The task is to find the biaxial strain in its plane at which the film height of TiTeS (single layer) reaches 3.11 Å, within 0.01 Å. Calculations with PBE in the unnamed plane-wave code answer it. The search is limited to -2, -1, 0, +1 and +2 %. Runs cannot be made at any other setting.

The opening run uses -2 %. It yields 3.19 Å.

The first run used the setting at one end of the range. Its value was too high. Only settings on one side remain. The next run uses -1 %. It gives 3.15 Å.

A linear estimate from the last two runs points to about 0.0 %. The closest setting that can be used is 0 %. The result there is 3.11 Å.

That is close enough to 3.11 Å. No further runs are needed.